**Searching crystals that contain tellurium for a target volume per atom**

To find a volume per atom of 24.581 Å³ within 0.400 Å³ among 12 crystals that contain tellurium, the candidates are calculated one by one with PBEsol in VASP.

The mean atomic mass of each candidate is already known and is listed below.

| candidate | mean atomic mass (u) |
|---|---|
| Zn4SnTe4Se (Cm) | 97 |
| LiGaTe2 (P-4m2) | 83 |
| NaIn3Sb2Te2 (P-4m2) | 108 |
| MnCr2Te4 (C2/m) | 96 |
| Mg3SnTe2Se2 (Pmmm) | 76 |
| LiAl3Ag2Te6 (P31m) | 89 |
| MgMnTeSe (Cm) | 71 |
| MgZnCd4Te6 (Cm) | 109 |
| Ba3TeO2 (I4/mmm) | 95 |
| Zn2TeSe (Pmc2_1) | 84 |
| ZrSiTe (P4/nmm) | 82 |
| CdSnTeS (P4/mmm) | 98 |

Earlier results for crystals that contain tellurium show that those with a higher mean atomic mass mostly have a larger volume per atom. This guides the choice of candidates.

First, NaIn3Sb2Te2 is calculated, giving a volume per atom of 36.381 Å³. This result is too high, so the next candidate has a lower mean atomic mass: Mg3SnTe2Se2, with 76 u. It gives 24.783 Å³. This crystal matches the target 24.581 Å³, so the search stops here after two runs.